**Finding the biaxial strain in the (0001) plane that gives Nb2PbO6 (R3) a set band gap**

We want the biaxial strain in the (0001) plane at which the band gap of Nb2PbO6 (R3) reaches 2.737 eV, within 0.007 eV. PBE calculations in Quantum ESPRESSO 7.5 answer this. We can run the calculation only at -1, -0.5, 0, +0.5 and +1 %.

Run one uses 0 % and yields 2.769 eV.

The result lies too high. A single run cannot show the trend. We test -1 % and get 2.836 eV.

A straight line through the last two runs reaches the target at about +0.48 %. The nearest available setting is +0.5 %. It gives 2.739 eV.

This meets the target of 2.737 eV. The search ends.